This search runs through 8 crystals of space group P2_1/m to find a minimum direct gap of 1.7 eV, allowing 0.1 eV. Calculations with PBE in Quantum ESPRESSO 7.5 are done for one crystal at a time. Earlier calculations give the mean nearest-neighbour distance for every candidate. The values are as follows.

| candidate | mean nearest-neighbour distance (Å) |
|---|---|
| HfSnO4 | 2.0483 |
| LaLuO3 | 2.2280 |
| PbSO3 | 1.7622 |
| LaLuSe3 | 2.8115 |
| NaBiO2 | 2.2157 |
| Y2O3 | 2.2621 |
| ZrTiS4 | 2.4919 |
| LaLuS3 | 2.7346 |

Among crystals of space group P2_1/m, a larger mean nearest-neighbour distance has mostly gone with a smaller minimum direct gap in earlier results. The choice of candidates follows this.

The first candidate is ZrTiS4. Its minimum direct gap comes out as 0.6 eV. Since the value is too low, the search moves to a smaller mean nearest-neighbour distance. NaBiO2, with 2.2157 Å, gives 1.8 eV. The result matches the target of 1.7 eV within the tolerance. This crystal is the one looked for.